Screening crystals of space group Amm2 for their density

This section describes a search among 10 crystals of space group Amm2 for a density of 8.240 g/cm³, allowing 0.100 g/cm³. Candidates are calculated one at a time with SevenNet-0+D3(BJ) in SevenNet. As a guide, the following table lists the known mean atomic mass of each candidate.

<table>
<tr><th>candidate</th><th>mean atomic mass (u)</th></tr>
<tr><td>WMoSe4</td><td>99.28</td></tr>
<tr><td>Sr2ZrTiO6</td><td>41.03</td></tr>
<tr><td>Zr3HfO8</td><td>48.35</td></tr>
<tr><td>In4SiSnO10</td><td>47.88</td></tr>
<tr><td>Sr2ZrSnO6</td><td>48.12</td></tr>
<tr><td>Zn5CdO6</td><td>44.61</td></tr>
<tr><td>Ga4SiSnO10</td><td>36.60</td></tr>
<tr><td>Ba2HfTiO6</td><td>59.70</td></tr>
<tr><td>Sr2NbBiO6</td><td>57.31</td></tr>
<tr><td>Al4SiSnO10</td><td>25.92</td></tr>
</table>

We know from earlier results that, within crystals of space group Amm2, a higher mean atomic mass usually comes with a higher density, and we let this guide the choice. We begin with Ba2HfTiO6, whose density comes out at 7.087 g/cm³. To raise the value, the next candidate is WMoSe4, with a higher mean atomic mass, namely 99.28 u. Its result is 8.216 g/cm³. This is close enough to the target of 8.240 g/cm³, so this is the crystal we set out to find.